For Ti6Si2B (P-62m), the biaxial strain in the (0001) plane was sought at which the volume per atom equalled 14.724 Å³ to within 0.020 Å³. The runs used PET-OMAD-S in UPET 0.3.1. Runs were possible only at the following settings: 0, +1, +2 and +3 %.

Starting at +2 %, the calculated value was 14.586 Å³. At this point the result was too low. It is known that stretching a crystal usually gives it more volume. The search therefore moved to +3 %, which gave 14.727 Å³. With the result within the tolerance around the target of 14.724 Å³, the search was complete after two runs.